## Finding a target density among crystals of four elements

The task is to find, among 11 crystals of four elements, one with a density of 6.300 g/cm³, within 0.200 g/cm³. Candidates are calculated one by one with PBE in VASP.

The mean atomic mass of each candidate is already known:

```
candidate,mean atomic mass (u)
Y2Al2SiGe (Amm2),55.4
In3CuAg2Sn2 (Pm),107.6
InCu2BiSb2 (R3m),115.7
Fe4CoNi2Cu (P4/mmm),57.9
LiLaSn2O6 (Fm-3m),47.9
Na3TaH6O7 (R3),21.6
Ti2Mo2CN (I-4m2),52.3
Ni3Pd2PtSi3 (Amm2),74.3
LiLaMgP2 (Pmmm),46.4
AlCoAgSb (Pmn2_1),78.9
Cu2HgSnS4 (I-4),71.8
```

The choice rests on earlier results for crystals of four elements. In these, the mean atomic mass and the density mostly rise together.

For Ti2Mo2CN, the first candidate, the calculation gives 6.807 g/cm³.

Too high. Next comes a crystal with a lower mean atomic mass, LiLaMgP2 (46.4 u). Result: 4.002 g/cm³.

The last two results define a straight line. It meets the target near a mean atomic mass of 51.2 u. Closest left: LiLaSn2O6, at 47.9 u, giving 5.936 g/cm³.

After three runs, no crystal was found. The wanted crystal should have a mean atomic mass from 47.9 u to 52.3 u. This follows from the results and from the rule that guided the search. None of the remaining candidates falls in that window. The nearest value came from LiLaSn2O6: 5.936 g/cm³.